The question here is which of 9 crystals of space group Pc reaches a band gap of 1.782 eV, within 0.090 eV. Candidates are calculated one after the other with r2SCAN+rVV10, using the unnamed plane-wave code. For each candidate, the mean nearest-neighbour distance is already known from previous calculations. These values are listed below.

| candidate | mean nearest-neighbour distance (Å) |
|---|---|
| NaLiNb2Br12 | 2.547 |
| SnPS3 | 2.162 |
| ScTaO4 | 1.991 |
| ZrVO4 | 1.890 |
| TaAlO4 | 1.863 |
| GePS3 | 2.109 |
| SiPS3 | 2.087 |
| MgZnSi2N4 | 1.815 |
| LuTaO4 | 1.951 |

Among crystals of space group Pc, earlier results suggest that the band gap mostly falls as the mean nearest-neighbour distance rises. The search uses this to choose the next candidate.

1. For the first candidate, SnPS3, the calculation gives 2.141 eV.
2. That is above the target. The next candidate therefore has a larger mean nearest-neighbour distance: NaLiNb2Br12, at 2.547 Å, which gives 1.700 eV.

This crystal meets the target of 1.782 eV, which ends the search.